Among 11 crystals of two elements, one is sought whose Debye temperature is 368.96 K, within 10.00 K. Each candidate is calculated in turn, using PET-OMat-S in UPET 0.3.1.

The table below lists the volume per atom of each candidate. These values come from earlier calculations.

```
candidate    structure  volume per atom (Å³)
YRh          CsCl type                  20.2
MnFe2            P-3m1                  11.2
VAu7             Fm-3m                  17.7
Mn4Pt5          I4/mmm                  15.1
Na9Ga4            Cmcm                  26.9
Mn2Fe            P-3m1                  11.1
Au2O3             Fdd2                  13.8
CoN        zinc blende                   9.6
Ru3W        Cu3Au type                  14.4
PdS           P4_2/mmc                  19.3
CaGa2      cubic Laves                  21.3
```

Earlier work on crystals of two elements gives a rule. A larger volume per atom mostly means a lower Debye temperature. The search follows this rule.

The first calculation is for CaGa2. Its Debye temperature is 331.87 K. This is too low. So the next candidate should have a smaller volume per atom. It is PdS, with a volume per atom of 19.3 Å³. It gives 233.76 K. For PdS, the value moved away from the target, against the rule. The volume per atom alone does not decide the result. The search continues. Since the result is too low, a smaller volume per atom is required. The candidate Au2O3 (13.8 Å³) gives 263.53 K. This lies below the target. A crystal with a smaller volume per atom is tried next: CoN, at 9.6 Å³. The result is 362.56 K. That matches the target. No further crystal needs to be checked.